# Finding a target formation energy among crystals that contain calcium

The task is to find which of 11 crystals that contain calcium has a formation energy of −3.2433 eV/atom, within 0.1000 eV/atom. We calculate the formation energy for one candidate at a time with PBEsol in VASP 6.6.1. For each candidate, the volume per atom is known from previous calculations:

\begin{tabular}{lr}
\hline
candidate & volume per atom (Å³) \\
\hline
CaYScTe2Se2 (P2/m) & 28.6 \\
CaTiO3 (cubic perovskite) & 11.4 \\
CaMgPb2P4 (I-4) & 28.3 \\
BaCaMg4As4 (P2/m) & 24.8 \\
Ca3Ru2 (P4\_132) & 21.3 \\
Ca2Zn2S3O (Pmm2) & 17.6 \\
CaAlSbO (P6\_3mc) & 21.3 \\
Ca4P2O (I4/mmm) & 21.2 \\
Ca2TaSnO6 (P4/mmm) & 13.2 \\
Ca3Cd2Hg (P-3m1) & 26.4 \\
CaMg2WO6 (P2\_1/c) & 11.5 \\
\hline
\end{tabular}

Earlier results for crystals that contain calcium show that those with a larger volume per atom mostly have a higher formation energy. We use this to guide the choice.

1. The first candidate is CaMgPb2P4, and its formation energy comes out as −0.1232 eV/atom.
2. We are above the target. The next crystal, CaTiO3, has a smaller volume per atom (11.4 Å³) and gives −3.2157 eV/atom.

This is the one we were looking for, found after two runs.